Solution sheet: formation energy of crystals that contain tungsten

Which of 11 crystals that contain tungsten has a formation energy of 0.25 eV/atom, within 0.05 eV/atom? The formation energy is calculated for one candidate at a time, with PBEsol in VASP 6.6.1. Each candidate's mean atomic mass is known in advance. It is given below.

| candidate | mean atomic mass (u) |
|---|---|
| Ta2W2Te6SeS (Pm) | 133.85 |
| NbW2Mo (C2/m) | 139.13 |
| Zr3NbW2N6 (Cm) | 68.19 |
| FeW (P4/nmm) | 119.84 |
| TiAlWC (P-6m2) | 67.67 |
| AgPtW6 (Pm-3) | 175.75 |
| TaVW2O8 (Cmm2) | 60.63 |
| NbAl6W2 (C222) | 69.16 |
| Cr3W2N5 (P-6m2) | 59.37 |
| WMoN2 (Cm) | 76.95 |
| TaNbWP3 (Cm) | 91.77 |

Among crystals that contain tungsten, earlier results link mean atomic mass and formation energy. A higher mean atomic mass mostly means a higher formation energy. We pick candidates on that basis. First candidate: Ta2W2Te6SeS. Result: −0.32 eV/atom. That is too low. So a crystal with a higher mean atomic mass is next: AgPtW6, with 175.75 u. It gives 0.25 eV/atom. The result meets 0.25 eV/atom. This is the crystal we sought, found after two runs.